### Locating a crystal with a set energy above the bulk among sheets that contain tellurium

The energy above the bulk of 14 sheets that contain tellurium is calculated one candidate at a time, with rev-vdW-DF2 in Quantum ESPRESSO, until one reaches 0.48 J/m² within 0.01 J/m².

Earlier calculations provide the mean nearest-neighbour distance listed below for each candidate.

| candidate | form | mean nearest-neighbour distance (Å) |
|---|---|---|
| Ge4Te2SeS | single layer | 2.609 |
| SnSb2Te4 | single layer | 3.073 |
| PdPtTeS | 2 layers | 2.485 |
| Pd2TeSe3 | single layer | 2.475 |
| GeBi2Te2S2 | 2 layers | 2.875 |
| InGeBiTe4 | single layer | 2.957 |
| GePbTeC | 3 layers | 2.293 |
| HfTeSe | 5 layers | 2.741 |
| SnTe | 3 layers | 2.959 |
| HfTe2 | single layer | 2.884 |
| AlCuSb4Te8 | 2 layers | 2.896 |
| Sc4Te5Se | single layer | 2.800 |
| HfSnTe2Se2 | single layer | 2.744 |
| Bi3SbTe4S2 | single layer | 2.943 |

Among sheets that contain tellurium, those with a larger mean nearest-neighbour distance have mostly had a lower energy above the bulk in earlier results, and the search uses this.

1. GePbTeC is calculated first and gives 0.55 J/m².
2. Too high. Next is a crystal with a larger mean nearest-neighbour distance: Pd2TeSe3, at 2.475 Å. It gives 0.48 J/m².

That is close enough to the target, and this crystal is the one looked for.